Among 14 crystals of space group I-42d, we looked for a band gap of 2.746 eV, within 0.080 eV. The band gap was computed with LDA in VASP for one candidate at a time. We took the structures from earlier relaxations with r2SCAN. Below, the candidates are listed with their known mean atomic mass.

| candidate | mean atomic mass (u) |
|---|---|
| SiSnP2 | 52.2 |
| Ge2SiN4 | 32.8 |
| CaSiP2 | 32.5 |
| CdGeAs2 | 83.7 |
| LiInS2 | 46.5 |
| YCuTe2 | 101.9 |
| AgAsN2 | 52.7 |
| TlCuTe2 | 130.8 |
| InCuTe2 | 108.4 |
| AgPN2 | 41.7 |
| CdSiP2 | 50.6 |
| MgSiAs2 | 50.6 |
| InCuSe2 | 84.1 |
| ScCuTe2 | 90.9 |

For crystals of space group I-42d, earlier results show that the band gap is mostly smaller where the mean atomic mass is higher. The search made use of this.

We began with SiSnP2, which gives 0.000 eV. The value is too low. The next candidate, Ge2SiN4, has a lower mean atomic mass of 32.8 u and gives 2.691 eV. The result is within the tolerance, so the search ends with this crystal after two runs.